# The search for a given volume per atom among crystals that contain sulfur

Which of 12 crystals that contain sulfur has a volume per atom of 18.47 Å³, within a tolerance of 0.50 Å³? To answer this, the volume per atom of individual candidates is calculated in turn with r2SCAN in the unnamed code. For all candidates, the mean atomic mass is known in advance and is given below.

```
candidate            mean atomic mass (u)
Mg8Se3S5 (P3m1)                        37
ZnCd4HgSe5S (P1)                       95
NaInS2 (Pna2_1)                        50
Li2S (antifluorite)                    15
TiCdCu2S4 (I-42m)                      52
Cu2S (P4_32_12)                        53
Mg2Cd2TeS3 (R3m)                       62
Cu2HgSiS4 (I-42m)                      61
Li3PS4 (I-42m)                         23
Hg2TeS (R3m)                          140
HgPbSeS (P4/mmm)                      130
Mg2Hg2SeS3 (R3m)                       78
```

The choice of candidates draws on earlier results for crystals that contain sulfur, which indicate that a higher mean atomic mass mostly goes together with a larger volume per atom. Starting with ZnCd4HgSe5S, the calculated volume per atom is 27.26 Å³. The result is above the target, which points to a crystal with a lower mean atomic mass. For Mg8Se3S5, with a mean atomic mass of 37 u, the value obtained is 23.99 Å³. Since the result exceeds the target, the next candidate is chosen with a lower mean atomic mass. This is Li2S, with a mean atomic mass of 15 u, and its calculation yields 15.36 Å³. A linear estimate from the last two results puts the target near a mean atomic mass of 23 u. The closest remaining candidate is Li3PS4 (23 u), which yields 19.54 Å³. The guiding rule, applied to the results gathered so far, confines the mean atomic mass of the wanted crystal to the range from 15 u to 23 u. No candidate that remains untried lies in that range, and the search accordingly concludes after four runs. Of the crystals examined, Li3PS4 came closest, with 19.54 Å³.